For HgO (C2/c), the pressure is sought at which the change in volume per atom equals -6.44 % to within 0.40 %. The calculations use r2SCAN+D3(BJ) in the unnamed code. Runs can be carried out at the following settings only: 1.5, 3, 4.5 and 6 GPa.

The initial run at 1.5 GPa gives a value of -3.13 %. Since the first run was made at an extreme setting and returned a value that was too high, the search can continue in one direction only. The next run used 4.5 GPa and gave -7.67 %. The last two runs, joined by a straight line, point to about 3.7 GPa. At 3 GPa, the nearest setting available, the result is -5.60 %. The settings 3 GPa and 4.5 GPa are adjacent, and the target, -6.44 %, falls between their results. Neither lies within the tolerance, so the search ends without a match. The nearest result is that of 3 GPa, -5.60 %. Linear interpolation places the target at about 3.6 GPa.